**Density of TaNbN2 (Imm2) as a function of strain along [001] under uniaxial stress: locating a target value**

The question addressed here is which strain along [001] under uniaxial stress gives TaNbN2 (Imm2) a density of 11.387 g/cm³, to within 0.010 g/cm³. Runs are carried out with PBE in VASP 6.6.1. Only the settings 0, +1, +2 and +3 % are available for these runs.

A first calculation at 0 % returns 11.458 g/cm³.

The value so far is too high. Since stretching a crystal usually lowers its density, the next setting lies on the side this indicates, and +1 % gives 11.393 g/cm³. With this the target of 11.387 g/cm³ is met to within tolerance, and no further runs are needed.